### The share of Te replaced by Br at which WTe2 (sheet) reaches a target distance to the site's neighbours

The aim is to find the share of Te replaced by Br at which the distance to the site's neighbours of WTe2 (sheet) reaches 2.7811 Å, to within 0.0100 Å. The distance to the site's neighbours is calculated with PBEsol in VASP 6.6.1. Calculations are available only at the following settings: 0, 4.17, 6.25 and 12.5 %.

The search begins at 0 %, which gives 2.8084 Å. The first run was made at a setting at one end of the range, and its value was too high, so only settings on one side remain. The next run therefore uses 6.25 %, which gives 2.7359 Å. A linear estimate from the last two runs puts the target at about 2.4 %. The closest setting available is 4.17 %, and it gives 2.7412 Å. No setting meets the tolerance. The neighbouring settings 0 % and 4.17 % give results on either side of the target of 2.7811 Å, but neither is close enough. The nearer is 0 %, at 2.8084 Å, and linear interpolation between the two places the target at about 1.7 %.